At which pressure does the volume per atom of MoH3F3 (R3m) come to 7.807 Å³, within 0.040 Å³? I answered this with calculations using rev-vdW-DF2 in VASP 6.6.1. Only 0, 4, 8 and 12 GPa can be used as settings.

A first run at 0 GPa results in 8.362 Å³. At this point the result was too high. It is known that pressure lowers the volume per atom, so the next run used 8 GPa and gave 7.780 Å³.

That is close enough to the target of 7.807 Å³, and no further runs were needed. An interpolation between the runs places exactly 7.807 Å³ at about 7.63 GPa.